## Tuning Mo4Se7S (Pm) to a target strain normal to the plane by way of the biaxial strain in the (001) plane

Target: a strain normal to the plane of -0.88 % for Mo4Se7S (Pm), within 0.10 %, to be reached by adjusting the biaxial strain in the (001) plane. Runs use r2SCAN+D3(BJ) in VASP 6.6.1. We can run at -3, -1.5, +1.5 and +3 %, nothing in between.

A first calculation at +1.5 % yields -0.63 %.

A crystal that is stretched in a plane usually gets thinner across it. With the current value too high, that points to +3 %, which gives -1.25 %. Neither +1.5 % nor +3 % is within the tolerance, although -0.88 % falls between their results and no available setting lies between them. Best: +1.5 %, -0.63 %. Interpolating linearly gives about +2.1 %.